### Search over biaxial strain in the (001) plane for the target volume per atom of VClO (Pmmn)

The aim here is to find the biaxial strain in the (001) plane at which VClO (Pmmn) has a volume per atom of 16.55 Å³, to within 0.01 Å³. The runs were done with rVV10 in the unnamed plane-wave code. Calculations are available only at the following settings: 0, +0.75, +1.5 and +2.25 %.

At 0 %, the starting point, the result is 16.44 Å³.
The value so far is too low. Since stretching a crystal usually gives it more volume, the next setting to try is +0.75 %, which gives 16.55 Å³.
The search is finished: the result lies within the tolerance, reached in two runs.